The goal was to find, among 13 crystals that contain selenium, a crystal with a mean nearest-neighbour distance of 2.475 Å, give or take 0.020 Å. Candidates were calculated one by one with PBE+D3(BJ) in VASP 6.6.1.

For each candidate, the mean atomic mass was known beforehand:

| candidate | mean atomic mass (u) |
|---|---|
| TiSn2Se6 (P-3m1) | 84 |
| Li2Ag4Se3 (P-3m1) | 76 |
| Hf5Se4S6 (Cm) | 93 |
| Re2W2TeSe7 (P3m1) | 118 |
| CeBiSe2Cl2 (P4mm) | 96 |
| ReWSe4 (Pm) | 114 |
| ScBi2SbTe4Se2 (Pm) | 125 |
| ZrHfTiSe6 (Cm) | 88 |
| As2SeSBrCl (Pm) | 63 |
| GeSeS (P-3m1) | 61 |
| SeO2 (Pmc2_1) | 37 |
| Ga8Te3Se3S2 (P3m1) | 78 |
| Se5S4 (P1) | 58 |

For crystals that contain selenium, earlier results suggested that a higher mean atomic mass usually meant a larger mean nearest-neighbour distance, so the search followed that lead.

The search began with ZrHfTiSe6, which gave 2.609 Å. The value was too high, pointing to a lower mean atomic mass. The next candidate, Li2Ag4Se3 with 76 u, gave 2.652 Å. The value for Li2Ag4Se3 ended up further from the target, so the mean atomic mass evidently did not settle everything. The search proceeded. Since the value was above the target, GeSeS was tried next, with a lower mean atomic mass of 61 u. The result was 2.495 Å. This crystal met the target, and the search ended there.